The question is which of 9 crystals that contain cadmium has an effective electron mass of 0.41 mₑ, within 0.01 mₑ. I calculated candidates one at a time using PBE+D3 in CP2K.

The table below gives the band gap of each candidate, taken from earlier calculations.

| candidate | band gap (eV) |
|---|---|
| ZnCdSn2O6 (R3) | 0.95 |
| ZnCdTe2 (R3m) | 0.67 |
| K4CdAs2 (R-3m) | 0.65 |
| MgCdTeSe (I2_12_12_1) | 1.16 |
| CsCdF3 (cubic perovskite) | 3.24 |
| ZnCd4Te5 (Imm2) | 0.68 |
| Cd2SbPS6 (Cm) | 1.13 |
| MgZnCdO3 (Cm) | 0.86 |
| Zn2CdTe3 (P3m1) | 0.79 |

For crystals that contain cadmium, earlier results point to a pattern: a larger band gap usually comes with a larger effective electron mass. That is what I went by here.

The first candidate is Zn2CdTe3, and its effective electron mass comes out as 0.07 mₑ. Below the target, so I went to a larger band gap. CsCdF3 (3.24 eV) gives 0.41 mₑ. This crystal fits the target within the tolerance, and I stopped the search after two runs.